**Finding the pressure that gives W3Mo5N8 (P-6m2) a wanted mean nearest-neighbour distance**

We want to find the pressure at which the mean nearest-neighbour distance of W3Mo5N8 (P-6m2) reaches 2.1524 Å, within 0.0006 Å. To answer this, we run calculations with r2SCAN in VASP 6.6.1. We can only run the calculations at 0, 2, 4 and 8 GPa.

We begin with a run at 0 GPa, which gives 2.1588 Å. The current value is too high, and pressure usually brings the atoms closer together. The next setting is therefore 4 GPa. It returns 2.1522 Å. This lies within the tolerance of the target, so the search ends after two runs. An interpolation between the runs gives about 3.88 GPa as the setting for exactly 2.1524 Å.